Goal: find the biaxial strain in the (100) plane at which the density of Si2GeSnO8 (Cmm2) is 5.606 g/cm³, give or take 0.010 g/cm³. The calculations are done with rigid-ion Morse in LAMMPS. Only a fixed set of settings is available for runs, namely -1.6, -0.8, 0, +0.8 and +1.6 %.

We start at +0.8 % and get 5.430 g/cm³.

Given that stretching a crystal usually lowers its density, and with the last value too low, the search moves on to −0.8 %. That run gives 5.545 g/cm³.

A linear estimate from the last two runs gives about −1.65 %. The nearest setting we can use is −1.6 %, and it gives 5.603 g/cm³.

With that, the result is inside the tolerance and no further runs are needed.